This section looks for the pressure at which YB2 (P6/mmm) has a volume per atom of 11.30 Å³. A deviation of 0.04 Å³ is allowed. The calculations use PET-OMAD-S in UPET. The set of possible settings is 0, 4, 8 and 12 GPa, and no others can be run.

A first run is made at 0 GPa. It gives 11.83 Å³. So far the result is too high. Since pressure lowers the volume per atom, the next setting should be 4 GPa. The run with 4 GPa gives 11.55 Å³. A linear estimate from the last two runs puts the target near 7.6 GPa. The closest setting I can use is 8 GPa. The result there is 11.28 Å³. This is within the tolerance. The search is complete.